### Mg2C3 (Pnnm): volume per atom against biaxial strain in the (001) plane

We search for the biaxial strain in the (001) plane that brings the volume per atom of Mg2C3 (Pnnm) to 12.121 Å³. The tolerance is 0.030 Å³. All runs use rSCAN in VASP 6.6.1. We can run at -2, -1, 0, +1 and +2 %. No other settings are possible.

A run at 0 % comes first. It gives 12.399 Å³. The value so far is too high. We know that stretching a crystal usually gives it more volume. This points to -2 % as the next setting. It gives 12.124 Å³. This falls within the tolerance of the target value, 12.121 Å³. The search ends after two runs.